## Adjustment of the density of ZrPb2 (P2_1/m) by share of Zr replaced by Hf

The following runs, performed with PBEsol in GPAW 26.7.0, seek the share of Zr replaced by Hf that brings the density of ZrPb2 (P2_1/m) to 12.29 g/cm³, with a tolerance of 0.10 g/cm³. Calculations are available only at the following settings: 0, 25, 50, 75 and 100 %.

At 50 %, the initial calculation yields 12.47 g/cm³. As the result exceeds the target and the direction of change is not yet known, a further run follows at 25 %, giving 11.95 g/cm³. No available setting meets the tolerance. The target of 12.29 g/cm³ lies between the results for the neighbouring settings 25 % and 50 %, but neither is close enough. The closer of the two is 50 %, with 12.47 g/cm³. Linear interpolation between the two results reaches the target at about 41 %.